Biaxial strain in the (001) plane needed for a chosen volume per atom in Pt8Si7Ge (Pm)

At what biaxial strain in the (001) plane does the volume per atom of Pt8Si7Ge (Pm) reach 15.750 Å³, within 0.040 Å³? Calculations with PBE in VASP were used to find out. Calculations are available only at the following settings: -2.4, -1.2, 0, +1.2 and +2.4 %.

A first calculation at 0 % yields 15.569 Å³.

The value so far is too low. Since stretching a crystal usually gives it more volume, the next setting to try is +1.2 %, which gives 15.772 Å³.

That meets the target within the tolerance, which ends the search after two runs.

To hit 15.750 Å³ exactly, interpolation between the runs suggests a setting of about +1.07 %.